Finding the biaxial strain in the (001) plane that gives SiGe2SnO8 (Pmmm) a target density

We search for the biaxial strain in the (001) plane that brings the density of SiGe2SnO8 (Pmmm) to 5.863 g/cm³ ± 0.020 g/cm³. All runs use PBE in Quantum ESPRESSO. The choice of setting is limited to -1.5, -0.75, 0, +0.75 and +1.5 %.

We start at 0 %. The result is 5.788 g/cm³. The value so far is too low. Since stretching a crystal usually lowers its density, the next setting is −1.5 %. It gives 5.944 g/cm³.

From a straight line through the last two points, the target lies at about −0.72 %. The run at −0.75 % gives 5.866 g/cm³. This lies within the tolerance. The search stops here, after three runs.